Which of 10 crystals that contain lanthanum has a band gap of 2.49 eV, within 0.10 eV? The band gap is computed one candidate at a time with PBEsol+DMFT in w2dynamics. The crystal structures used here were relaxed with PBEsol first. DMFT describes the paramagnet at 600 K.

The mean atomic mass is already known for each candidate:

| candidate | mean atomic mass (u) |
|---|---|
| LaCuO3 (cubic perovskite) | 50 |
| CaLa2MnO6 (R-3) | 47 |
| LaMnPO (P4/nmm) | 60 |
| LaRu2Ge2 (I4/mmm) | 97 |
| La2CuO4 (I4/mmm) | 58 |
| La2MnNiO6 (R-3) | 49 |
| La2MgMnO6 (R-3) | 45 |
| LaRh2Ge2 (I4/mmm) | 98 |
| La2MnZnO6 (R-3) | 49 |
| La2MnCdO6 (R-3) | 54 |

Earlier results for crystals that contain lanthanum show that a higher mean atomic mass mostly goes with a smaller band gap, which guides the choice here. The first candidate is La2CuO4, with a band gap of 0.00 eV. Too low. A lower mean atomic mass should help, so the next candidate is La2MgMnO6, with a mean atomic mass of 45 u. It gives 2.56 eV. That is the one, so no further candidates need to be checked.